The task: find the pressure at which AlH3 (R-3c) has an electronic permittivity of 6.243, within 0.060. We calculate with PBEsol in VASP 6.6.1. We treat the settings as a discrete list: 0, 5, 10, 15 and 20 GPa. A run at any value outside this list is not possible.

At 15 GPa, our first run yields 6.003. That is too low, and one run does not show which way to go, so we try 20 GPa. It gives 6.238. That value lies close enough to the target, 6.243, and we stop after two runs.